Matching a required ionisation energy within a set of films with (11-20) faces

Out of 13 films with (11-20) faces, the search looks for one with an ionisation energy of 7.7 eV ± 0.1 eV. Each candidate is calculated in turn with HSE06@PBE in GPAW. Prior to these calculations, all structures had been relaxed using PBE.

The table below lists, for each candidate, the band gap obtained in earlier calculations.

| candidate | crystal structure | film | band gap (eV) |
|---|---|---|---|
| LuYO3(11-20) | P3m1 | 7.2 Å | 4.31 |
| Al2O3(11-20) | R3m | 6.1 Å | 5.65 |
| LiAlS2(11-20) | R3m | 5.7 Å | 3.11 |
| CsMgCl3(11-20) | P6_3/mmc | 7.4 Å | 6.02 |
| Si5Sn(11-20) | P3m1 | 8.0 Å, H-capped | 1.80 |
| MgZnSe2(11-20) | P3m1 | 8.3 Å | 3.19 |
| ZnSe(11-20) | wurtzite | 6.1 Å | 3.16 |
| Zn2SeS(11-20) | R3m | 5.9 Å | 3.15 |
| Ga3InP4(11-20) | P3m1 | 9.9 Å | 2.14 |
| K3BrCl2(11-20) | P-6m2 | 4.5 Å | 5.70 |
| YAlO3(11-20) | R-3c | 10.6 Å | 5.64 |
| SnPbO2(11-20) | R3m | 3.8 Å | 2.97 |
| GaInAsP(11-20) | P3m1 | 8.3 Å | 1.96 |

The choice of candidate is guided by earlier results for films with (11-20) faces: where the band gap is larger, the ionisation energy is mostly higher as well.

The first calculation, for SnPbO2(11-20), yields 5.2 eV. Too low, so the search moves to a larger band gap. CsMgCl3(11-20), with 6.02 eV, gives 7.8 eV. This crystal is the one that was sought, and the search ends here.